Which of 8 crystals of space group Pmm2 that contain carbon has a density of states near the Fermi level of 0.325 states/eV per atom, within 0.010 states/eV per atom? We answer this by calculating the density of states near the Fermi level with rev-vdW-DF2 in CP2K 2026.2, one candidate after the other.

Earlier calculations give the mean nearest-neighbour distance of each candidate, listed in the table below.

\begin{tabular}{lr}
\hline
candidate & mean nearest-neighbour distance (Å) \\
\hline
NbWCN & 2.19 \\
ZrSiC2 & 1.85 \\
SnGeSiC & 2.14 \\
SiSnC2 & 1.87 \\
TiSiC2 & 1.79 \\
TaWCN & 2.19 \\
HfSiC2 & 1.83 \\
SiPbC2 & 1.91 \\
\hline
\end{tabular}

Among crystals of space group Pmm2 that contain carbon, a larger mean nearest-neighbour distance has mostly gone with a lower density of states near the Fermi level in earlier results, and the search uses this to choose the next candidate.

Our first calculation, for TaWCN, gives a density of states near the Fermi level of 0.087 states/eV per atom. The result is below the target. We move to a crystal with a smaller mean nearest-neighbour distance, ZrSiC2 at 1.85 Å, and obtain 0.405 states/eV per atom. A linear estimate based on the last two results points to a mean nearest-neighbour distance of about 1.94 Å. The nearest candidate still available is SiPbC2, with 1.91 Å. It gives 0.327 states/eV per atom. Since this matches 0.325 states/eV per atom within the tolerance, the search ends with this crystal.